For Ge3Sn2 (R-3m), the aim is a strain normal to the plane of 0.4 % within 0.1 %, reached by varying the biaxial strain in the (0001) plane. The runs use PBE in VASP. Calculations are available only at the settings -1.6, -0.8, +0.8 and +1.6 %.

A first calculation at -1.6 % yields 0.7 %. It is known that a crystal that is stretched in a plane usually gets thinner across it. As the result so far is too high, the search moves to +0.8 %, where the value is -0.3 %. A linear estimate from the last two results places the target near -0.88 %. The closest setting available, -0.8 %, yields 0.4 %. This satisfies the tolerance, which concludes the search.